## Finding the pressure at which Al5BP3N3 (Cm) has a desired lattice parameter b

Calculations with PBEsol in Quantum ESPRESSO were used to locate the pressure at which the lattice parameter b of Al5BP3N3 (Cm) came to 2.81 Å, within 0.03 Å. Only the settings 0, 3, 6 and 12 GPa were available for the calculations.

At 0 GPa, the initial run resulted in 3.37 Å. The result was too high, so the next setting was taken on the side indicated by the relation that pressure usually shortens the lattice parameters. 6 GPa was then calculated, giving 3.29 Å. The last step went in the right direction but not far enough, so the next run was made further on, at 12 GPa. It gave 2.79 Å. The result was accordingly accepted as matching the target of 2.81 Å, and the search was stopped. Interpolated between the runs, the value of 2.81 Å corresponded to a setting of about 11.76 GPa.